## Finding a target refractive index among crystals that contain oxygen

This entry searches 8 crystals that contain oxygen for a refractive index of 1.742, within 0.030. Each candidate is calculated in turn with PBEsol+D3(BJ) in the unnamed plane-wave code.

The minimum direct gaps of the candidates come from earlier calculations. They are as follows.

```
candidate,structure,minimum direct gap (eV)
AlAgO2,P6_3/mmc,2.71
Mg2TiO4,spinel,4.61
Mg2ZnO3,P-3m1,3.32
Mg2SiO4,spinel,5.13
KNbO3,P4mm,2.43
TiO2,I4_1/amd,2.45
MgO2,Pa-3,4.16
Mg2SnO4,spinel,2.10
```

Earlier data on crystals that contain oxygen link the minimum direct gap to the refractive index. A larger minimum direct gap there mostly means a lower refractive index. This directs the search.

Mg2ZnO3 is calculated first. It gives 1.937. Above the target. The search turns to Mg2TiO4, whose minimum direct gap is 4.61 eV, a larger value. Its result is 1.955. The run for Mg2TiO4 went the wrong way. The minimum direct gap evidently does not settle the outcome by itself. To bring the value down, we move to a larger minimum direct gap and take Mg2SiO4, at 5.13 eV. The calculation gives 1.761. This crystal is the one sought. The search ends.